## Finding the pressure that gives BaS (zinc blende) a target band gap

The question is at which pressure the band gap of BaS (zinc blende) reaches 3.19 eV, within 0.02 eV. This is answered by calculations with r2SCAN in the unnamed code. The available settings are limited to -2, -1, 0, 0.3, 0.7, 1.5, 3, 5, 7.5 and 10 GPa.

The initial run was done at 10 GPa and yields 3.30 eV. A result that is too high at the edge of the range leaves only one direction open. Accordingly, 5 GPa was chosen next, giving 3.23 eV.

From a straight line through the two most recent results, the target should be met near 2.14 GPa. The run was made at 1.5 GPa, the nearest possible setting, giving 3.13 eV. A straight line through the last two runs reaches the target at about 3.60 GPa. The nearest available setting is 3 GPa, which gives 3.18 eV. The target of 3.19 eV is thus met within tolerance, and the search stops here.